PBEsol calculations in the unnamed code are used to find the thickness of a film with (001) faces at which the work function of NbB (Cmcm) equals 3.609 eV to within 0.010 eV. Runs are available at 4.7, 6.3, 7.9 and 9.5 Å and at no other settings.

The search opens with a run at 4.7 Å, which gives 3.747 eV.

With the first run at a limit of the range and its value too high, the remaining choices all lie on one side. The run at 7.9 Å yields 3.513 eV.

We next run at 6.3 Å, which lies between 4.7 Å and 7.9 Å, since the target falls between their results. The outcome is 3.613 eV.

The result is close enough to the target of 3.609 eV, and no further runs are needed.

The table below lists every run described above, in the order in which it was made.

\begin{tabular}{lr}
\hline
thickness (Å) & work function (eV) \\
\hline
4.7 & 3.747 \\
7.9 & 3.513 \\
6.3 & 3.613 \\
\hline
\end{tabular}